A screen of crystals of space group Cm that contain selenium for a chosen formation energy

The target is a formation energy of -0.2883 eV/atom, within 0.0500 eV/atom, and the candidates are 17 crystals of space group Cm that contain selenium. Calculations with LDA in CP2K 2026.2 are run for one candidate after another.

The table below lists the volume per atom of each candidate, taken from earlier calculations.

```
candidate	volume per atom (Å³)
Sc4Te3Se3	22.93
ZnInCuSe3	23.03
MgCdSe2	26.72
BiSb3Te5Se	30.61
CoMoSe2S2	17.22
ScSb3Te5Se	29.66
Bi2TeSe2	29.81
Ti2SeS3	18.22
Ge2Bi2Te3Se2	29.00
MnZnSe2	22.28
Hg4SeS3	25.59
GeSn2TeSe3	25.72
Ge2BiSbTeSe4	26.50
Ga2Se3S2	22.18
Cd4Se3S	26.74
Mg3ZnSe4	24.85
Zn3Al3SbAs2Se3	23.02
```

In earlier results for crystals of space group Cm that contain selenium, the formation energy mostly rises with the volume per atom, so that a larger volume per atom goes with a higher formation energy. The candidates are chosen accordingly. For the first candidate, Mg3ZnSe4, the calculation gives -1.0328 eV/atom. Since the value is too low, a candidate with a larger volume per atom is chosen next. This is BiSb3Te5Se, whose volume per atom is 30.61 Å³, and its result is -0.0886 eV/atom. By a straight line through the two latest results, the target lies near a volume per atom of 29.39 Å³. So next is ScSb3Te5Se, at 29.66 Å³: -0.3533 eV/atom. The last two results, joined by a straight line, meet the target at a volume per atom of about 29.89 Å³. Of the remaining crystals, Bi2TeSe2 (29.81 Å³) is closest. It gives -0.2630 eV/atom. With this result inside the tolerance, the crystal is identified, and the workflow stops after four runs.